The volume per atom of Al2O3 (corundum) was to be brought to 8.37 Å³, within 0.01 Å³, by choosing the uniaxial strain along z. Each run used PBEsol in the unnamed code. Runs were possible only at -2.25, -1.5, -0.75 and 0 %.

Run 1 was made at 0 % and gave 8.56 Å³.

It is known that stretching a crystal usually gives it more volume. Because the current value was too high, -0.75 % was chosen next. It gave 8.50 Å³.

A linear estimate from the last two runs put the target near -2.37 %. The run at -2.25 %, the closest setting available, gave 8.37 Å³.

This was close enough to 8.37 Å³ to end the search. In total it took three runs.